Using the unnamed code with r2SCAN, several runs were made to find the pressure at which BaCaW2O8 (I-4) has a lattice parameter a of 5.307 Å, allowing a difference of 0.010 Å. Calculations can only be carried out at the following settings: 0, 5, 10 and 15 GPa.

The first run, at 0 GPa, gives 5.469 Å. Because pressure usually shortens the lattice parameters, and the value at this point is too high, it makes sense to move to 5 GPa. This run gave 5.379 Å. Drawing a straight line through the last two results puts the target at about 9.0 GPa. The closest available setting is 10 GPa, and there the value is 5.313 Å. With this value inside the tolerance, the search is finished.

The table below lists all the runs described above, in the order in which they were made.

| pressure (GPa) | a (Å) |
|---|---|
| 0 | 5.469 |
| 5 | 5.379 |
| 10 | 5.313 |